Calculations with r2SCAN in VASP are run on one candidate at a time to find which of 11 point defects in crystals that contain selenium has a change in volume per atom of 2.743 %, within 0.200 %.

Earlier calculations supply the distance to the site's neighbours of the candidates, and the table below gathers these values.

| candidate | crystal structure | defect | mean distance to neighbours (Å) |
|---|---|---|---|
| Mg3Se2S | I-4m2 | 25% Sb | 2.76 |
| GaCuSe2 | I-42d | 12.5% Hf | 2.55 |
| InAgSe2 | I-42d | Ga-doped, cell of 40 atoms | 2.43 |
| Cd2Hg2Te3Se | R3m | In-doped, cell of 32 atoms | 2.84 |
| Cu3SbSe4 | I-42m | Mo-doped, cell of 32 atoms | 2.39 |
| KFeSe2 | C2/c | Mn-doped, cell of 32 atoms | 2.38 |
| Pb2SeS | C2/m | 25% Al | 2.58 |
| AlCdAsSe | R3m | Sn-doped, cell of 28 atoms | 2.72 |
| Zn3HgSe2S2 | Pmm2 | Te-doped, cell of 32 atoms | 2.60 |
| Zn4Hg2TeSe5 | P3m1 | 25% Tl | 2.91 |
| Mg2Zn4Se3S3 | P3m1 | Cu-doped, cell of 36 atoms | 2.36 |

Since earlier results for point defects in crystals that contain selenium show that those with a larger distance to the site's neighbours mostly also have a larger change in volume per atom, the distance to the site's neighbours served as a guide in choosing the next candidate. The first candidate is GaCuSe2 with 12.5% Hf, which gives 1.698 %. To bring the value up, the search turns to Te-doped Zn3HgSe2S2, which has a larger distance to the site's neighbours of 2.60 Å. Its result is 2.455 %. Since the value lies below the target, the search moves to a larger distance to the site's neighbours and takes Sn-doped AlCdAsSe (2.72 Å), which yields 2.881 %. This crystal is therefore the one the search was looking for, found after three runs.